To find the pressure at which B2SbP (P-4m2) has a volume per atom of 13.99 Å³, within 0.04 Å³, a series of PET-OMat-S calculations was run in UPET 0.3.1. Runs can be performed at 0, 2, 4, 6 and 8 GPa, and at no settings in between.

At 0 GPa, the first calculation gives a value of 14.80 Å³.

At this point the result is too high. It is known that pressure lowers the volume per atom. This points the search toward 4 GPa, where the value is 14.35 Å³.

A straight line through the last two runs reaches the target at about 7.2 GPa. The nearest available setting is 8 GPa, which gives 13.96 Å³.

This meets the target of 13.99 Å³ within the tolerance, so the search stops after three runs.